Among 10 crystals of three elements, the one with a volume per atom of 12.350 Å³, within 0.200 Å³, is sought. The volume per atom is calculated for one candidate at a time with PET-OMat-S in UPET 0.3.1.

The mean atomic mass of each candidate is already known and is listed in the following table.

\begin{tabular}{lr}
\hline
candidate & mean atomic mass (u) \\
\hline
Al3As3N8 (Pm) & 30 \\
Mn5Co4Ni (P4/mmm) & 57 \\
Hg3Te2Se (Imm2) & 156 \\
Hf5SiN8 (R-3m) & 74 \\
TaNb3O8 (C222) & 49 \\
MnGa2Fe (P4/mmm) & 63 \\
Fe5Co3Pt2 (R-3m) & 85 \\
Ta2AsP (P-6m2) & 117 \\
BaTiF6 (R-3m) & 37 \\
SiSn3O8 (P2/m) & 43 \\
\hline
\end{tabular}

Earlier results for crystals of three elements show that those with a higher mean atomic mass mostly have a larger volume per atom. This was used to guide the choice of candidates.

The search is started with SiSn3O8, which gives 11.420 Å³.

With the result below the target, TaNb3O8 is selected next for its higher mean atomic mass of 49 u. This yields 12.487 Å³.

This is within the tolerance of the target, 12.350 Å³, and this crystal is therefore identified as the one sought. The search ended after two runs.